The question here is which biaxial strain in the (0001) plane gives Cd2TeS (P3m1) a mean nearest-neighbour distance of 2.6106 Å, within 0.0009 Å. I calculated it with Stillinger-Weber in LAMMPS. The only settings available for runs are -0.75, 0, +0.75 and +1.5 %.

The first run, at 0 %, gives 2.5992 Å. The result so far is too low. Since stretching a crystal usually moves its atoms apart, I moved to +0.75 %, which gives 2.6050 Å. By a straight line through the two latest results the target lies at about +1.47 %. At +1.5 %, the closest available, I get 2.6111 Å. This lies within the tolerance, which ends the search after three runs.